# Screening crystals of three elements by their density

Here we search 11 crystals of three elements for one with a density of 8.31 g/cm³, accepting a deviation of 0.30 g/cm³. The calculations, made one candidate at a time, use PBEsol in Quantum ESPRESSO. The table below gives the mean atomic mass of each candidate, which is known in advance.

```json
[
  {"candidate": "Ta3NbC2", "structure": "P3m1", "mean atomic mass (u)": 109.96},
  {"candidate": "Sc2TiN3", "structure": "P-3m1", "mean atomic mass (u)": 29.97},
  {"candidate": "ZrHfO4", "structure": "P2/c", "mean atomic mass (u)": 55.62},
  {"candidate": "YScO3", "structure": "P3m1", "mean atomic mass (u)": 36.37},
  {"candidate": "TiCuW2", "structure": "R3m", "mean atomic mass (u)": 119.77},
  {"candidate": "W2TeO9", "structure": "P4/mmm", "mean atomic mass (u)": 53.27},
  {"candidate": "Zr4Ir7Ge6", "structure": "Im-3m", "mean atomic mass (u)": 126.25},
  {"candidate": "TiTaC2", "structure": "P-6m2", "mean atomic mass (u)": 63.21},
  {"candidate": "TiSi5N8", "structure": "I-4", "mean atomic mass (u)": 21.45},
  {"candidate": "CsAgF3", "structure": "I4/mcm", "mean atomic mass (u)": 59.55},
  {"candidate": "HfPbN2", "structure": "P4/nmm", "mean atomic mass (u)": 103.43}
]
```

To choose among the candidates, we can draw on earlier results for crystals of three elements. In these, crystals with a higher mean atomic mass mostly have a higher density. The first candidate is HfPbN2, with a calculated density of 10.83 g/cm³. This is too high, so we next choose a crystal with a lower mean atomic mass: TiTaC2, whose mean atomic mass is 63.21 u. It gives 8.50 g/cm³. Since the value lies within the tolerance, this is the crystal we set out to find. In total the search required two runs.